Which of 13 crystals of space group P6/mmm has a volume per atom of 29.527 Å³, within 0.700 Å³? The volume per atom is calculated with PET-OMat-S in UPET 0.3.1, one candidate at a time. Each candidate's mean atomic mass is known beforehand and shown in the table below.

```
candidate,mean atomic mass (u)
Ru6MoSi6,66.99
ZnCo,62.16
MgCo6Si6,42.03
CaZn2Pd3,81.68
MgCo6Sn6,83.86
BaAu2,177.09
AlFe2,46.22
HfCo6Ge6,74.45
MgCo6Ge6,62.59
NaAu5,167.97
LuCo3Ag2,94.58
InBi2,177.59
LiC6,11.29
```

Guiding the choice here is a trend from earlier results for crystals of space group P6/mmm, in which a higher mean atomic mass mostly comes with a larger volume per atom.

1. The search begins with MgCo6Sn6, which gives 16.256 Å³.
2. Since the result is too low, InBi2 is chosen for its higher mean atomic mass (177.59 u). It gives 32.237 Å³.
3. Using a straight line through the last two results, the target mean atomic mass is about 161.70 u. Among the remaining candidates NaAu5 is closest, at 167.97 u, and yields 21.088 Å³.
4. BaAu2 follows, as its mean atomic mass of 177.09 u is higher and the last result was too low. The result is 29.382 Å³.

With the target of 29.527 Å³ met within the tolerance, this crystal is the one that was looked for.